For ScAl2InO6 (P-3m1), the question was at which strain along [11-20] under uniaxial stress its minimum direct gap would equal 3.132 eV, within 0.005 eV. It was answered with PBE calculations run in SIESTA 5.4.2. Before these calculations, all structures were relaxed with PBEsol. The settings open to the runs were limited to -2, -1, 0, +1 and +2 %.

The starting point was 0 %, where the value came out as 3.159 eV. The value was above the target. With only one run the direction was unknown, so a second run followed at -2 %, giving 3.204 eV. From the last two runs, a linear estimate placed the target near +1.2 %. The closest setting that could be used was +1 %, where the value was 3.132 eV. Since this lay within the tolerance, the search was complete.

The runs described above are collected in the table below, in the order in which they were performed.

| strain (%) | minimum direct gap (eV) |
|---|---|
| 0 | 3.159 |
| -2 | 3.204 |
| 1 | 3.132 |